At which thickness of a film with (110) faces does the electron affinity of ZnTe (zinc blende) reach 3.01 eV, within 0.02 eV? We answer this with HSE06 calculations in VASP. We relax the crystal structures with PBEsol before these calculations. Only 4.3, 8.6, 12.9 and 17.2 Å are available as settings for the runs.

We begin with 4.3 Å, which gives 2.60 eV.
We begin at the edge of the range and get a value that is too low. This leaves one direction open, so we continue with 12.9 Å and obtain 3.02 eV.
With this result inside the tolerance, the search is complete.